For C (P6_3/mmc), the biaxial strain in the (10-10) plane is sought that gives a minimum direct gap of 4.689 eV, with a tolerance of 0.050 eV. All runs use PW91 in FLEUR. The structures used here come from an earlier relaxation carried out with PBE. The available settings are limited to -4.5, -3, -1.5 and 0 %, and each run uses one of these.

At 0 % the first result is 5.001 eV.

The first run used an end setting of the range and its result was too high, so only settings on one side remain. The next is -1.5 %, which gives 4.720 eV.

This meets the target of 4.689 eV within the tolerance, and the search stops here.